Among 11 crystals of three elements, a crystal is sought whose volume per atom equals 33.16 Å³, within 0.80 Å³. Each candidate is calculated in turn with PBEsol+D3 in SIESTA.

The mean atomic mass is already known for every candidate and is listed below.

```json
[
  {"candidate": "MgCd5S6", "structure": "P31m", "mean atomic mass (u)": 65},
  {"candidate": "Ga3AsP2", "structure": "I-4m2", "mean atomic mass (u)": 58},
  {"candidate": "In4Se3S", "structure": "P2_1", "mean atomic mass (u)": 91},
  {"candidate": "In4As3P", "structure": "P-43m", "mean atomic mass (u)": 89},
  {"candidate": "MgCdTe2", "structure": "I-42d", "mean atomic mass (u)": 98},
  {"candidate": "AlGaO3", "structure": "R-3", "mean atomic mass (u)": 29},
  {"candidate": "CaCdF4", "structure": "Pmmn", "mean atomic mass (u)": 38},
  {"candidate": "MgGeN2", "structure": "Pna2_1", "mean atomic mass (u)": 31},
  {"candidate": "GaIn2Sb3", "structure": "Imm2", "mean atomic mass (u)": 111},
  {"candidate": "Al2SeS", "structure": "P6_3mc", "mean atomic mass (u)": 41},
  {"candidate": "MgZnSe2", "structure": "P-6m2", "mean atomic mass (u)": 62}
]
```

For crystals of three elements, earlier results indicate that the volume per atom is mostly larger where the mean atomic mass is higher. This trend guides the choice.

For the first candidate, MgCd5S6, the volume per atom comes out as 24.06 Å³. Since the result falls short of the target, the next candidate is MgCdTe2, with a higher mean atomic mass of 98 u. Its result is 33.40 Å³. Since its value falls within the tolerance, this crystal is the one sought.